The question addressed here is the strain along [110] under uniaxial stress needed for the transverse strain of CaC2 (I4/mmm) to reach 0.19 % within 0.04 %. It is answered by r2SCAN calculations run in GPAW. Calculations are available only at -3, -1.5, +1.5 and +3 %.

A first calculation at +1.5 % yields -0.18 %.

It is known that a crystal that is stretched in one direction usually shrinks across it. Given a result that is too low, the search continued with -1.5 %, which gave 0.19 %.

With this result inside the tolerance, the search is complete.